Using PBE+D3(BJ) in VASP 6.6.1, runs at several settings of biaxial strain in the (0001) plane are made until the volume per atom of GaIn3Se3S (P3m1) lies within 0.1 Å³ of 26.2 Å³. Results can be obtained for -3, -1.5, 0, +1.5 and +3 %, and for no other settings.

Run one is made at 0 % and gives 27.3 Å³.

Known from physics: stretching a crystal usually gives it more volume. With the current value too high, the search moves to -1.5 % and obtains 26.8 Å³.

By a linear estimate from the last two runs, the target lies near -3.3 %. The closest setting available, -3 %, gives 26.2 Å³.

Since this lies within the tolerance of the target value, no further runs are needed.